The task here is to find the biaxial strain in the (010) plane that brings the strain normal to the plane of Mn2FeNi12Pt (Pmmm) to -2.3 %, with a tolerance of 0.2 %. The answer comes from calculations with MACE-MPA-0 using MACE. Calculations are available only at the following settings: -2, -1, +1 and +2 %.

At -1 %, the first calculation gives 1.1 %. The value so far is too high. Since a crystal that is stretched in a plane usually gets thinner across it, the next setting should lie on the side this indicates, so we try +1 %. It gives -1.1 %. A straight line through the last two runs reaches the target at about +2.1 %. The nearest available setting is +2 %, which gives -2.3 %. This is within the tolerance of the target, so the search ends here.

For reference, the runs described above are collected in the following table, in the order they were carried out.

```json
[
  {"strain (%)": -1, "normal strain (%)": 1.1},
  {"strain (%)": 1, "normal strain (%)": -1.1},
  {"strain (%)": 2, "normal strain (%)": -2.3}
]
```